We search 13 crystals that contain indium for a band gap of 2.7 eV, allowing 0.1 eV. One candidate at a time is calculated with r2SCANh in VASP. Before these calculations, all structures were relaxed with a different method, PBE. The table below lists the mean atomic mass of every candidate, known beforehand.

```
candidate,mean atomic mass (u)
Sc7InN8 (P2/m),33.85
AlGa2InO6 (R3),37.72
AlIn3As4 (P-43m),83.89
Sc2InN3 (P-3m1),41.13
In4As3P (P-43m),89.38
AlGaIn2O6 (R3),42.23
Y2ScInN4 (Pmmm),49.20
AlIn3O6 (R3),46.74
AlGa4InSb6 (Cm),95.94
GaInO3 (P6_3/mmc),46.51
InP (wurtzite),72.90
GaIn3N4 (P-43m),58.78
InAs (zinc blende),94.87
```

For crystals that contain indium, earlier results link mean atomic mass and band gap: where the mean atomic mass is higher, the band gap is mostly smaller. This trend guides the choice. The calculation for GaIn3N4, the first candidate, gives 0.8 eV. The result is too low. With a lower mean atomic mass of 37.72 u, AlGa2InO6 is next and gives 3.9 eV. Joining the last two results by a straight line gives a mean atomic mass of about 45.87 u. Among those left, GaInO3, at 46.51 u, is nearest. Its result is 2.7 eV. Its value matches the target of 2.7 eV within the tolerance, so this is the crystal we were looking for.